## Finding the biaxial strain in the (0001) plane that gives GaN (wurtzite) a chosen band gap

We want the biaxial strain in the (0001) plane that brings the band gap of GaN (wurtzite) to 2.49 eV, to within 0.01 eV. Calculations with LAK in VASP are used to find it. In this workflow the setting can take the values -1.5, -0.75, 0, +0.75 and +1.5 % and nothing in between.

A first run at −1.5 % yields 2.60 eV. With the first result too high and the first setting already at the edge of the range, there is only one direction left to search. Running 0 % next gives 2.49 eV. With 2.49 eV at 0 %, the target is met, after two runs.